The task is to find the pressure at which Nb3Co8Mo (P-4m2) has a volume per atom of 12.06 Å³, to within 0.03 Å³, using calculations with SevenNet-0 in SevenNet. The calculations in this exercise can only be run at the following settings: 0, 3, 6 and 12 GPa.

Our first run is at 0 GPa, and it comes out at 12.66 Å³. Our current result is too high, and we know that pressure lowers the volume per atom. This tells us which side of the range to search, and the next run, with 6 GPa, gives 12.33 Å³. If we draw a straight line through the two most recent results, it meets the target near 10.9 GPa. We therefore run at 12 GPa, the closest setting we can use, and get 12.05 Å³. This result is within the tolerance, which completes the search.